The aim is to find, among 13 crystals that contain antimony, a crystal whose maximum zone-centre phonon frequency without LO shift is 678 cm⁻¹ to within 30 cm⁻¹. Candidates were calculated one after another using PBEsol in VASP.

Values of the mean nearest-neighbour distance from earlier calculations are available for all candidates and are shown in the table.

```
candidate           mean nearest-neighbour distance (Å)
In6SbAs5 (P3m1)                                    2.65
B3SbAs2 (P3m1)                                     2.09
In6Sb2AsP3 (Cm)                                    2.60
Li2MgSb (P6_3/mmc)                                 2.76
Al4Sb3As (Cm)                                      2.57
AlSbO4 (I-4)                                       1.78
Ga2SbP (I-42d)                                     2.44
In4SbAs2P (P-42m)                                  2.62
AlPb2SbO6 (P4/mmm)                                 2.09
InSb (C2/m)                                        3.21
B4Sb3As (I-42m)                                    2.16
Al2SbP (R-3m)                                      2.61
Na2NbSbO6 (R-3)                                    2.05
```

For crystals that contain antimony, earlier results indicate that the maximum zone-centre phonon frequency without LO shift is mostly lower where the mean nearest-neighbour distance is larger. The choice of candidates follows this tendency.

1. A first calculation on In6SbAs5 yields 222 cm⁻¹.
2. The next candidate is Na2NbSbO6, selected for its smaller mean nearest-neighbour distance of 2.05 Å, since the previous value was too low. Its result is 871 cm⁻¹.
3. Linear estimate from the last two points: target at a mean nearest-neighbour distance of about 2.23 Å. Closest remaining candidate: B4Sb3As, at 2.16 Å. Result: 652 cm⁻¹.

Since the value is within the tolerance, this crystal is identified as the one sought, and no further candidates need to be examined.